Search over biaxial strain in the (0001) plane for the band gap of MoTeS (R3m)

The question was at which biaxial strain in the (0001) plane the band gap of MoTeS (R3m) reached 0.55 eV, within 0.01 eV. It was answered with G0W0@PBEsol calculations in VASP. The calculations used structures previously relaxed with PBE+D3(BJ). Runs were available for -1.2, 0, +1.2 and +2.4 %, and only for these.

Starting at 0 %, the calculation returned 0.66 eV.

Since the result was too high and a single run gave no direction, a second run followed at -1.2 %. The result was 0.70 eV.

Taking a straight line through the previous two runs, the target lay at about +3.3 %. +2.4 % was the nearest setting available and gave 0.55 eV.

This lay close enough to 0.55 eV, and the search was ended after three runs.

All runs are collected in the table below, in the sequence in which they were performed.

| strain (%) | band gap (eV) |
|---|---|
| 0 | 0.66 |
| -1.2 | 0.70 |
| 2.4 | 0.55 |